### Finding the biaxial strain in the (0001) plane at which Al2AsP (P3m1) reaches a given band gap

At which biaxial strain in the (0001) plane does Al2AsP (P3m1) have a band gap of 1.70 eV, within 0.02 eV? The calculations below, done with PBE in Quantum ESPRESSO, answer this. We can only run the calculations at 0, +1.2, +2.4 and +3.6 %.

Starting at +3.6 % gives 1.22 eV.

With the first run at the limit of the range giving a value that was too low, every remaining setting lies on one side of it. Next in line was +2.4 %, which gave 1.49 eV.

A linear estimate through the last two runs gives about +1.5 %. +1.2 % is the nearest setting there, with 1.66 eV.

Since the last step helped but not enough, the next setting is 0 %, which gives 1.70 eV.

This lies within the tolerance of the target, which ends the search.